The task: find one of 12 crystals that contain scandium whose maximum zone-centre phonon frequency without LO shift is 242 cm⁻¹, within 6 cm⁻¹. We calculate candidates one by one with PET-OMat-S in UPET.

Here is the bulk modulus of each candidate, as known from earlier calculations.

```
candidate	structure	bulk modulus (GPa)
YScGaN3	P3m1	174
YScGaInN4	P2/m	159
Sc2AlBiO6	R3	159
ScV2IN2	P-6m2	112
ScBiN2	C2/m	132
Sc4In3N7	Cm	180
ScAl2Ga3N6	Cm	167
Y2Sc4GaN7	R3m	180
Sc3SnC	Pm-3m	102
Sc6Cr2CN	Fm-3m	103
ScGaAu	P6_3mc	95
ScInN2	C2/m	177
```

Earlier data on crystals that contain scandium show a trend. Those with a higher bulk modulus mostly also have a higher maximum zone-centre phonon frequency without LO shift. We let this trend guide the search.

We start with Sc6Cr2CN. The result is 478 cm⁻¹. Above the target. Next comes ScGaAu, with a lower bulk modulus of 95 GPa. It gives 242 cm⁻¹. This is within the tolerance of the target, and the search stops after two runs.